# The biaxial strain in the (001) plane at which BaSrHf2O6 (Fm-3m) reaches a chosen volume per atom

The volume per atom of BaSrHf2O6 (Fm-3m) depends on the biaxial strain in the (001) plane, and the task is to find the setting at which it equals 15.0 Å³ within 0.1 Å³. All calculations use PBEsol in GPAW. Only the settings -3, -1.5, 0, +1.5 and +3 % are available for the runs.

The initial run is made at +1.5 % and gives 14.6 Å³.

So far the value is too low. Since stretching a crystal usually gives it more volume, the next setting should lie on the side that corrects this, and +3 % was chosen. It gave 14.9 Å³. This is close enough to the target to end the search, which took two runs in total.